**Adjusting strain along [100] under uniaxial stress to reach a target volume per atom for TaWMoP3 (Amm2)**

I want the strain along [100] under uniaxial stress that brings the volume per atom of TaWMoP3 (Amm2) to 15.01 Å³, within 0.01 Å³, and I find it through PET-MAD-S 1.6 calculations in UPET 0.3.1. The workflow only runs at a fixed set of settings, so I can choose among -1.2, 0, +1.2 and +2.4 % and no other values.

The run at 0 % comes first and gives 14.88 Å³. The value so far is too low. Since stretching a crystal usually gives it more volume, I moved to +1.2 %, which gave 14.94 Å³. From the last two runs, a linear estimate gives roughly +2.6 %. I use +2.4 %, as close as the settings allow, and get 15.01 Å³. This result is close enough to the target of 15.01 Å³, and I end the search after three runs.